# Which of the crystals that contain titanium has the wanted formation energy

Using PBEsol in the unnamed plane-wave code, candidates among 11 crystals that contain titanium are calculated one by one until one has a formation energy within 0.10 eV/atom of -2.81 eV/atom.

From earlier calculations, the candidates have the mean nearest-neighbour distances shown in the table.

| candidate | mean nearest-neighbour distance (Å) |
|---|---|
| TiVO4 (P2_12_12_1) | 1.8409 |
| TiSe (NiAs type) | 2.5708 |
| TiWN (R3m) | 2.0772 |
| TiMo7 (P4/mmm) | 2.7057 |
| ZrTi5N6 (C2/m) | 2.0842 |
| Zr2HfTiO8 (Cmm2) | 2.0171 |
| TiTaSi3Ge (C2) | 2.5499 |
| MgTiF6 (R-3) | 1.8812 |
| TiSi2 (Fddd) | 2.5226 |
| ZrTi2VN4 (C2/m) | 2.0666 |
| SrHfTiPbO6 (I-4) | 2.1023 |

Guide for the choice: in earlier results for crystals that contain titanium, the formation energy is mostly higher where the mean nearest-neighbour distance is larger. First comes TiTaSi3Ge. Its formation energy is -0.56 eV/atom. That is too high, so a crystal with a smaller mean nearest-neighbour distance comes next: Zr2HfTiO8, with a mean nearest-neighbour distance of 2.0171 Å. It gives -3.36 eV/atom. Drawing a straight line through the last two results gives a mean nearest-neighbour distance of about 2.1218 Å for the target. Next, then, is SrHfTiPbO6 (2.1023 Å), with -2.90 eV/atom. Here the crystal meets the target of -2.81 eV/atom, and no further candidates need checking.